We want the share of Se replaced by S that brings the mean nearest-neighbour distance of Pb2TeSe (Pmmm) to 3.0392 Å. A deviation of up to 0.0040 Å is accepted. The runs use r2SCAN+rVV10, in the unnamed code. The available settings are 0, 33.3, 66.7 and 100 %. No others can be run.

The first run is at 0 %. It gives 3.1120 Å. The first setting was the outermost one available. Its value was too high. So the remaining choices all lie on one side. We try 33.3 % next and obtain 3.0745 Å. A straight line through the last two runs reaches the target at about 65 %. The nearest setting available is 66.7 %. It gives 3.0699 Å.

Right direction, too small a step. The next run is at 100 %, further on, and gives 3.0386 Å. That lies within the tolerance. The search is complete after four runs. Between the runs, interpolation gives about 99.4 % for exactly 3.0392 Å.